**Searching crystals that contain vanadium for a target Debye temperature**

Among 12 crystals that contain vanadium, we look for a Debye temperature of 830 K, within 20 K. One candidate at a time, HSE06 calculations in the unnamed code give the Debye temperature.

We start from the volume per atom of each candidate, which earlier calculations provide. These values appear in the table below.

```
candidate   structure  volume per atom (Å³)
VW2N3             R32                   9.5
NbVN2            P3m1                  11.6
V6CN2           P-31m                  10.2
VMo2N3            R32                   9.3
VMo3N4          P-3m1                   9.5
HfV3C4          Pm-3m                   9.7
VMo         CsCl type                  14.1
V2In           I4/mmm                  15.7
HfV3Co4         Im-3m                  13.4
VRh3       Cu3Au type                  13.2
V2CrFe        Heusler                  11.6
NbVMo2         P4/mmm                  15.3
```

Earlier results for crystals that contain vanadium show that those with a larger volume per atom mostly have a lower Debye temperature. We use this to guide the choice.

First comes NbVN2, with a result of 461 K.

This is too low, so we move to a crystal with a smaller volume per atom: VMo2N3, with 9.3 Å³. It gives 825 K.

This crystal matches the target of 830 K, and the search ends.